# Tuning HgH4C4N2Cl2 (C2/m) to a set band gap through the biaxial strain in the (001) plane

Search for HgH4C4N2Cl2 (C2/m): at what biaxial strain in the (001) plane is the band gap equal to 2.731 eV, within 0.010 eV? Each run is an r2SCAN calculation in VASP 6.6.1. Before these calculations, all structures had been relaxed with PBE+D3(BJ). Runs are available only at -1.6, -0.8, 0, +0.8 and +1.6 %.

At 0 %, the first run gives 2.632 eV. The value is below the target. With one run the direction is not known, so the second run is at -0.8 %. Result: 2.579 eV. By a straight line through the last two results, the target lies near +1.49 %. So the next run is at +1.6 %. It gives 2.727 eV. That is close enough to 2.731 eV. Search done after three runs.